Task: among 14 crystals that contain phosphorus, find one with a longitudinal speed of sound of 6.9 km/s, within 0.1 km/s. The longitudinal speed of sound is calculated one candidate at a time with PET-MAD-S 1.6+D3(BJ) in UPET 0.3.1. Below, the volume per atom of each candidate, taken from earlier calculations.

| candidate | structure | volume per atom (Å³) |
|---|---|---|
| Ga2In2SbAsP2 | Pm | 25.201 |
| Al5InP6 | C222 | 21.010 |
| B7Sb4P3 | R3m | 15.045 |
| Ga6As5P | P3m1 | 22.023 |
| Ga5Sb2P3 | R3m | 23.129 |
| Al2BAsP2 | I-4m2 | 17.843 |
| Ga4SbAs2P | Cm | 23.190 |
| AlGa3In2P6 | C2 | 21.658 |
| CsK2P | Heusler | 32.388 |
| Al2In2SbP3 | Amm2 | 24.729 |
| Al6SbAs4P | C222 | 23.158 |
| Al6As5P | P3m1 | 22.211 |
| Al2Ga2InP5 | Cm | 21.036 |
| Al6Sb2As3P | Pmm2 | 24.188 |

For crystals that contain phosphorus, a larger volume per atom has mostly come with a lower longitudinal speed of sound in earlier results, and the choice uses this.

1. To begin, Al2In2SbP3 was calculated. It gives 5.1 km/s.
2. The last result is below the target, so the search moves to a smaller volume per atom. Al2BAsP2, with 17.843 Å³, gives 7.5 km/s.
3. The last two points suggest, on a straight line, a volume per atom of about 19.564 Å³. With 21.010 Å³, Al5InP6 is the closest remaining choice, giving 6.9 km/s.

The search ends here, after three runs. This crystal is the one sought.